At which strain along [0001] under uniaxial stress does the uniaxial stress of SiSn2Pb (R3m) reach −1.227 GPa, within 0.200 GPa? We answer this with r2SCAN calculations in VASP 6.6.1. Only -2, -1, +1 and +2 % are available as settings for the runs.

Our first run uses +2 % and returns 1.544 GPa. The current value is too high. Physics tells us that more stretching needs more tensile stress. On that basis we pick −1 % next and get −0.803 GPa. A straight line through the last two runs reaches the target at about −1.5 %. The nearest available setting is −2 %, which gives −1.605 GPa. No setting reaches −1.227 GPa within the tolerance. The target lies between the results for −2 % and −1 %, but neither comes close enough. The closest is −2 %, with −1.605 GPa. A straight line between the two results reaches −1.227 GPa at about −1.5 %.